Objective: identify which of 12 crystals that contain tin has a Sommerfeld coefficient of 3.71 mJ/(K²·mol of atoms), within 0.20 mJ/(K²·mol of atoms). The Sommerfeld coefficient is calculated for one candidate at a time with PBEsol+DMFT in w2dynamics 1.1.5 on the bands of Quantum ESPRESSO 7.5. Atomic positions and cell parameters were taken from a preceding r2SCAN relaxation. The DMFT results are for the paramagnetic state at 600 K. For each candidate, the quasiparticle mass enhancement from earlier calculations is as follows.

\begin{tabular}{lr}
\hline
candidate & mass enhancement \\
\hline
CoAuSn2 (P-3m1) & 1.3 \\
Ni3Cu3Sn2 (Pm) & 1.3 \\
FeRu5Sn6 (C2/m) & 1.9 \\
V6SiSn (Pm-3) & 1.3 \\
Ni3AuSn2 (P6/mmm) & 1.4 \\
Mo3Sn (Pm-3n) & 1.1 \\
In2Ni3Sn (P6/mmm) & 1.3 \\
RhSn (P2\_13) & 1.1 \\
Cr3Sn (P6\_3/mmc) & 1.4 \\
RhSn (NiAs type) & 1.1 \\
FeSn2 (I4/mcm) & 4.0 \\
Pd3Sn7 (Im-3m) & 1.0 \\
\hline
\end{tabular}

Selection rule, valid for crystals that contain tin: a larger quasiparticle mass enhancement mostly indicates a larger Sommerfeld coefficient, according to earlier results.

1. Run 1, CoAuSn2: 1.62 mJ/(K²·mol of atoms).
2. Since the value falls short of the target, the search moves to a larger quasiparticle mass enhancement. Ni3AuSn2, at 1.4, gives 1.79 mJ/(K²·mol of atoms).
3. To raise the result, FeRu5Sn6 is chosen, whose quasiparticle mass enhancement is larger (1.9). Its value is 2.35 mJ/(K²·mol of atoms).
4. Below target. Selecting a larger quasiparticle mass enhancement: FeSn2, quasiparticle mass enhancement 4.0, result 19.59 mJ/(K²·mol of atoms).

Outcome: no match. Expected range of quasiparticle mass enhancement, derived from the results so far and the search rule: 1.9 to 4.0. Untried candidates within this range: none. Closest computed value: 2.35 mJ/(K²·mol of atoms), for FeRu5Sn6. Runs performed: four runs.